I looked for the biaxial strain in the (001) plane that brings the mean nearest-neighbour distance of GeC (zinc blende) to 2.0226 Å, within 0.0010 Å, using GFN1-xTB in tblite. We can only run at 0, +1, +2 and +3 %, which means the closest match among those is the best we can report.

Starting at 0 %, the result is 2.0056 Å. The value so far is too low. Since stretching a crystal usually moves its atoms apart, the next setting to try is +1 %, which gave 2.0137 Å.

A straight line through the last two runs hits the target at about +2.1 %. The nearest setting available is +2 %, which gives 2.0221 Å. That sits within the tolerance of the target, so no further runs are needed. Total: three runs.

All of the runs mentioned so far are collected here, oldest first:

```
strain (%)  mean nearest-neighbour distance (Å)
0                                        2.0056
1                                        2.0137
2                                        2.0221
```